In this exercise, the thickness of a film with (100) faces is varied until the surface energy of Hf2SiC (Pmn2_1) equals 2.22 J/m² within 0.02 J/m². The values are calculated with PBEsol using the unnamed plane-wave code. The admissible settings for a run are 4.8, 6.4, 8 and 9.6 Å. No other values can be treated.

The calculation at 4.8 Å, our starting point, gives 2.60 J/m².
The first run was made at the extreme setting, and the value obtained is too high. Only settings on one side remain, so 6.4 Å is taken next. It gives 2.32 J/m².
The last step went in the right direction but not far enough, so we go further, to 9.6 Å. This gives 2.23 J/m².
This agrees with the target within the tolerance, and the search concludes.